Screening crystals that contain gallium for a given effective electron mass

Among 11 crystals that contain gallium, we look for one with an effective electron mass of 1.053 mₑ, within 0.010 mₑ. Each candidate is calculated in turn with PBE in GPAW 26.7.0.

The table lists the band gap of every candidate, taken from earlier calculations.

| candidate | band gap (eV) |
|---|---|
| AlGa3SbP3 (R3m) | 0.540 |
| GaInTl2Se4 (I-42m) | 0.645 |
| Al2GaInSb4 (I-42m) | 0.429 |
| AlGaCdS4 (I-4) | 2.333 |
| LiGaS2 (I-42d) | 2.844 |
| AlGaIn2O6 (Cm) | 1.347 |
| Al3Ga2Sb3As2 (Cm) | 0.363 |
| Al5GaAs6 (Pmm2) | 1.430 |
| GaPO4 (P3_121) | 4.363 |
| AlGa2As2P (I-4m2) | 1.045 |
| AlGa2SbAs2 (Cm) | 0.353 |

For crystals that contain gallium, previous calculations show a trend: the band gap and the effective electron mass mostly rise together. A larger band gap therefore suggests a larger effective electron mass. For AlGa2As2P, calculated first, the result is 0.069 mₑ. To raise the result, we choose GaPO4, whose band gap of 4.363 eV is larger. The calculation gives 1.056 mₑ. Its value matches the target of 1.053 mₑ within the tolerance, so this is the crystal the search looked for.